The question is which biaxial strain in the (0001) plane brings the strain normal to the plane of SiO2 (P3_221) to 0.122 % within 0.020 %. It is answered by runs with LDA in VASP 6.6.1. The available settings are limited to -1, -0.5, +0.5 and +1 %.

The first run, at +0.5 %, gives -0.110 %.
So far the value is too low. It is known that a crystal that is stretched in a plane usually gets thinner across it. This points to -0.5 % as the next setting. The result is 0.121 %.
The result is close enough to the target. No further runs are needed.